## How a crystal with a target minimum direct gap is picked out from crystals that contain nitrogen

Here it is shown how one of 12 crystals that contain nitrogen can be found with a minimum direct gap within 0.1 eV of 4.3 eV. Each calculation is made with PBEsol in VASP 6.6.1 and covers a single candidate.

From earlier calculations, the mean nearest-neighbour distance is already available for every candidate. These values are shown below.

```
candidate   structure  mean nearest-neighbour distance (Å)
AlGa7N8          P3m1                                 1.93
Si2PN3           P2_1                                 1.65
Ta3B3N8           P-6                                 1.69
Sc3Al2GaN6       P3m1                                 1.96
ZnGa2SnN4          Pm                                 1.96
H4BrN           P-43m                                 1.27
Ti2SeN2        Cmc2_1                                 1.99
Sc2AlN3        Cmc2_1                                 1.96
YSc3AlInN6       Pmm2                                 2.22
KNa2BN2        I4/mmm                                 1.98
GaInN2            R3m                                 1.99
YSc3AlN5         Imm2                                 2.18
```

The choice of candidates can be guided by earlier results for crystals that contain nitrogen. In those, the minimum direct gap was mostly smaller when the mean nearest-neighbour distance was larger.

1. The search is started with GaInN2. Its minimum direct gap comes out as 0.2 eV.
2. A smaller mean nearest-neighbour distance should bring the value up, so H4BrN is chosen, with 1.27 Å. Its result is 4.3 eV.

The target, 4.3 eV, is met within the tolerance, so the search ends with this crystal after two runs.